Among 14 crystals of space group P4/mmm that contain platinum, we seek one with a maximum atomic spin moment of 0.8 μB (within 0.1 μB). Candidates are calculated singly, with PBE in FLEUR, until one meets this.

The table below lists the density of states near the Fermi level of each candidate, taken from earlier calculations.

```
candidate,DOS within 0.2 eV of the Fermi level (states/eV per atom)
Co2PdPt,1.20
Mn4Ni5Pt,0.85
Ni2PdPt,1.52
FePtIr6,1.23
Fe2PdPt,0.66
GaFe6Pt,0.87
FeNi6Pt,1.24
CoNi6Pt,1.48
Mn2FePt,0.90
MnFe2Pt3,0.68
Fe3Co2Pt,0.71
CoPt,1.13
MnFePt6,0.82
Fe6CoPt,0.59
```

Within crystals of space group P4/mmm that contain platinum, earlier calculations suggest that a higher density of states near the Fermi level usually comes with a smaller maximum atomic spin moment. That tendency guides which candidate is tried next.

The first candidate is FePtIr6, whose maximum atomic spin moment comes out as 2.5 μB. As the result lies above the target, the next choice is Ni2PdPt, with a higher density of states near the Fermi level of 1.52 states/eV per atom. It gives 0.8 μB. This crystal is therefore the one we were looking for, and no further candidates need checking.